The search runs over 13 crystals of four elements. The target band gap is 4.374 eV, within 0.200 eV. One candidate at a time gets an LDA calculation in Quantum ESPRESSO. All structures had already been relaxed with r2SCAN. The values here were calculated on those structures.

For each candidate, the mean atomic mass is already known. Here it is:

<table>
<tr><th>candidate</th><th>structure</th><th>mean atomic mass (u)</th></tr>
<tr><td>NbMo2Si5Ge</td><td>Cm</td><td>55.3</td></tr>
<tr><td>ZnH2SO5</td><td>P-1</td><td>19.9</td></tr>
<tr><td>Sc6AlInN8</td><td>P2</td><td>32.7</td></tr>
<tr><td>V3GeSnC3</td><td>Pmm2</td><td>47.5</td></tr>
<tr><td>HfCoNiSi2</td><td>Cccm</td><td>70.5</td></tr>
<tr><td>Ba2SrTi3O9</td><td>P4/mmm</td><td>43.3</td></tr>
<tr><td>ZrTa5CN5</td><td>P3m1</td><td>89.8</td></tr>
<tr><td>CoPt2RuSi4</td><td>Pm</td><td>82.8</td></tr>
<tr><td>ScGe3H3O6</td><td>R3m</td><td>27.8</td></tr>
<tr><td>TiCrSiC</td><td>R3m</td><td>35.0</td></tr>
<tr><td>LaScB2O6</td><td>R-3</td><td>30.1</td></tr>
<tr><td>Li2MgSnSe4</td><td>Pc</td><td>59.1</td></tr>
<tr><td>ZrSnPb2O6</td><td>Fm-3m</td><td>72.0</td></tr>
</table>

Here is a rule of thumb for crystals of four elements. When the mean atomic mass is higher, the band gap is mostly smaller. Earlier results support this, and we use it to choose.

The first candidate is Li2MgSnSe4. Its band gap comes out at 1.746 eV. The value is below the target. Next comes a crystal with a lower mean atomic mass: ZnH2SO5, at 19.9 u. Its result is 4.414 eV. This is close enough to 4.374 eV. So this crystal is the one we wanted.